The minimum direct gap of crystals of three elements and the search for a set value

Goal: a minimum direct gap of 1.344 eV, within 0.100 eV. Candidates: 12 crystals of three elements. Method: PBEsol in GPAW with local orbitals, one candidate per run. These calculations start from structures relaxed with HSE06. For every candidate, we already know the mean atomic mass:

```
candidate,structure,mean atomic mass (u)
Sc2GeTe4,I-4m2,96
InSbF6,R-3,44
ZnGeP2,I-42d,50
Mg2AsP7,P1,34
ZnSnP2,I-42d,62
Ge4Te3Se,Cm,94
CuBSe2,I-42d,58
InAsF6,R-3,38
MgGeP2,I-42d,40
SiGe6O8,F-43m,39
AlAgTe2,I-42d,98
LiAsSe2,R3m,60
```

Earlier results for crystals of three elements show that a higher mean atomic mass mostly goes with a smaller minimum direct gap. This guides the choice. We calculate LiAsSe2 first. It gives 1.229 eV. The result is below the target. Next: a crystal with a lower mean atomic mass, namely ZnGeP2 (50 u). Result: 1.333 eV. The result is within the tolerance of the target. We have found the crystal.